Goal: find the biaxial strain in the (0001) plane that brings the mean nearest-neighbour distance of ScAlN2 (P3m1) to 1.9529 Å within 0.0004 Å, using SevenNet-l3i5 calculations in SevenNet 0.13.0. Runs are available only at 0, +0.8, +1.6 and +2.4 %.

At 0 % the result is 1.9467 Å. The value so far is too low. Since stretching a crystal usually moves its atoms apart, I moved to +0.8 %, which gave 1.9499 Å. A straight line through the last two runs reaches the target at about +1.55 %. The nearest available setting is +1.6 %, which gives 1.9527 Å. That is within tolerance, so I stopped there.